For Mg3Sb2 (P-3m1), which biaxial strain in the (0001) plane gives a band gap of 0.37 eV, to within 0.02 eV? Calculations with HSE06, run in VASP 6.6.1, will tell us. Before these calculations, all structures were relaxed using r2SCAN. The set of available settings is limited to -3, -1.5, 0, +1.5 and +3 %.

The first run, at 0 %, gives 0.70 eV. This is too high. With only one run it is not clear which way to go, so a second run is made at +1.5 %. It gives 0.49 eV. From a straight line through the two most recent points, the target lies near +2.4 %. At +3 %, the nearest available setting, the result is 0.36 eV. This meets the target: at +3 %, the result is 0.36 eV. The search took three runs.